The goal is a maximum zone-centre phonon frequency without LO shift of 389.4 cm⁻¹ for TiS2 (CdI2 type), within 1.0 cm⁻¹. The setting varied is the biaxial strain in the (0001) plane. Calculations use r2SCAN+rVV10 in VASP. Runs are possible only at the following settings: -1, 0, +1 and +2 %.

A first calculation is made at +2 %. It returns 360.6 cm⁻¹. With 0 %, the second run gives 380.1 cm⁻¹. It is chosen because the first run, made at the end of the range, gave a value that is too low. Only one side of the range was left to search. A straight line through the last two runs reaches the target at about -1.0 %. The nearest available setting is -1 %. The run at -1 % gives 390.0 cm⁻¹. The result is close enough to the target. The search finishes after three runs.